Calculations with PBE in GPAW 26.7.0 are used to find the share of Ge replaced by C at which the bulk modulus of Ge (diamond) comes to 244.2 GPa, within 20.0 GPa. Calculations can be run only at the settings 0, 12.5, 50, 75 and 100 %, so the answer has to be taken from among these values.

The search starts at 100 %, with a result of 436.9 GPa. The search began at the edge of the available settings, where the result came out too high. This leaves one direction open, and the run with 75 % gives 254.5 GPa. This is close enough to the target to fall within the tolerance, and the search finishes with two runs.